Using PET-OMAD-S in UPET 0.3.1, the linear thermal expansion coefficient at 300 K was calculated for one candidate at a time, to find which of 15 crystals of three elements reaches 17.83 ×10⁻⁶/K, within 1.00 ×10⁻⁶/K.

Previous calculations already provide the bulk modulus for all candidates. They are collected in the table.

\begin{tabular}{lrr}
\hline
candidate & structure & bulk modulus (GPa) \\
\hline
BaPd2P2 & I4/mmm & 104.89 \\
ZnCd3Se4 & Cm & 53.04 \\
ZnCdTe2 & P3m1 & 43.07 \\
OsAsS & P2\_1/c & 168.46 \\
CaMgS2 & P4/mmm & 66.69 \\
K8Se3S & Pm-3m & 17.72 \\
V2RuW & Heusler & 247.72 \\
LaYSe2 & P4/mmm & 78.51 \\
TiRu6W & P4/mmm & 278.82 \\
YNbO4 & C2/c & 149.95 \\
GaB3As4 & P-43m & 111.38 \\
HfRuSi & Pnma & 186.70 \\
K4HgP2 & R-3m & 17.50 \\
Al2InN3 & P3m1 & 169.67 \\
TlCu2S2 & I4/mmm & 48.17 \\
\hline
\end{tabular}

Among crystals of three elements, a higher bulk modulus has mostly gone with a smaller linear thermal expansion coefficient at 300 K in earlier results, and the search uses this.

1. The first candidate is YNbO4, whose linear thermal expansion coefficient at 300 K comes out at 8.94 ×10⁻⁶/K.
2. Since the value is too low, the next candidate should have a lower bulk modulus. That is CaMgS2, at 66.69 GPa, and it yields 17.89 ×10⁻⁶/K.

The search is finished: this is the crystal that was sought, found after two runs.